Crystals of space group P6_3mc that contain selenium screened for a prescribed band gap

The aim is to identify which of 11 crystals of space group P6_3mc that contain selenium has a band gap of 1.553 eV within 0.090 eV. Candidates are calculated one after another with PBE in Quantum ESPRESSO. The following table gives the known mean atomic mass of every candidate.

```
candidate  mean atomic mass (u)
MgZnSe2                    61.9
MgBeSe2                    47.8
MgCdSe2                    73.7
CdSe                       95.7
ZnHgSe2                   106.0
CdPbSeS                   107.7
Cd4Te3Se                  113.9
Zn3Se2S                    64.4
MgHgSe2                    95.7
MgSe                       51.6
CdHSeCl                    57.0
```

Candidates are selected using a trend found in earlier results for crystals of space group P6_3mc that contain selenium: those with a higher mean atomic mass mostly have a smaller band gap.

The first candidate is MgBeSe2, for which a band gap of 2.611 eV is obtained. This result is above the target, so a crystal with a higher mean atomic mass is taken next: MgCdSe2, whose mean atomic mass is 73.7 u. It gives 1.242 eV. Drawing a straight line through the last two points, the target should sit near a mean atomic mass of 67.8 u. Zn3Se2S is nearest among those left, with 64.4 u, and comes out at 1.306 eV. A lower mean atomic mass is sought in the next candidate because the last result lies below the target. This leads to CdHSeCl, with 57.0 u, which gives 1.681 eV. From the last two results, a linear estimate points to a mean atomic mass of roughly 59.5 u. Among those left, MgZnSe2 is closest with 61.9 u. It returns 1.539 eV. The search ends here, since this crystal reaches the target of 1.553 eV within the tolerance after five runs.